The biaxial strain in the (10-10) plane at which the density of GaCuO2 (R-3m) reaches 6.20 g/cm³, within 0.01 g/cm³, is sought by calculations with PBEsol in VASP. Runs are possible only at the following settings: -0.5, 0, +0.5 and +1 %.

The first run, at 0 %, gives 6.27 g/cm³. The value obtained so far is too high. Since stretching a crystal usually lowers its density, +1 % was run next, and 6.20 g/cm³ was obtained. This lies within the tolerance of the target, and the search is stopped here.